# Solution: choosing the biaxial strain in the (001) plane that gives MoO3 (P2_1/m) its wanted band gap

Using HSE06 in Quantum ESPRESSO 7.5, runs at several settings of biaxial strain in the (001) plane are made until the band gap of MoO3 (P2_1/m) lies within 0.020 eV of 2.979 eV. All structures come from an earlier relaxation with r2SCAN+rVV10, a different method. At settings other than -1.5, -1, -0.5 and 0 %, no runs are possible.

Starting at -1.5 %, the result is 2.928 eV. Result of the first run: too low, at an extreme setting. That leaves the settings on one side only. Next: -0.5 %, which gives 3.107 eV.

A straight line through the last two runs reaches the target at about -1.22 %. The nearest available setting is -1 %, which gives 3.018 eV. As the target of 2.979 eV sits between the results of the neighbouring settings -1.5 % and -1 % and neither is within the tolerance, no setting fits. -1 % is the closer of the two, at 3.018 eV. Drawing a straight line between the two results, the target would be met at about -1.22 %.